# Crystals of space group Cmmm: identification of a crystal with a target formation energy

To identify a crystal with a formation energy of -1.6768 eV/atom (tolerance 0.0800 eV/atom) among 10 crystals of space group Cmmm, candidates were calculated sequentially with PBEsol in Quantum ESPRESSO. The following table lists the candidates with their mean atomic masses, which are known beforehand.

| candidate | mean atomic mass (u) |
|---|---|
| Ba3Ti2SnO9 | 51 |
| GeSn3O8 | 46 |
| MnCu5 | 62 |
| ScTi3O4 | 32 |
| Nb3WO8 | 49 |
| Al6Co2RhRu3 | 57 |
| ZrHfNi4Si4 | 62 |
| Zr4CN | 65 |
| Nb2W2CN3 | 76 |
| Al6Ni2CuPt3 | 77 |

Earlier results for crystals of space group Cmmm show that those with a higher mean atomic mass mostly have a higher formation energy. This guides the choice of candidates.

The first candidate is Al6Ni2CuPt3. Its formation energy comes out as -0.7283 eV/atom. The result exceeds the target. The next candidate has a lower mean atomic mass: MnCu5 (62 u), which gives 0.0779 eV/atom. With MnCu5 the deviation increased, against the expected trend. The mean atomic mass alone does not account for the result, so further runs follow. Since the value is above the target, ScTi3O4 is chosen next for its lower mean atomic mass of 32 u. It yields -2.6163 eV/atom. The linear estimate is a mean atomic mass of about 42 u. Among the candidates not yet calculated, GeSn3O8 is closest with 46 u. It gives -1.6856 eV/atom. The crystal therefore matches the target, and no further candidates are needed.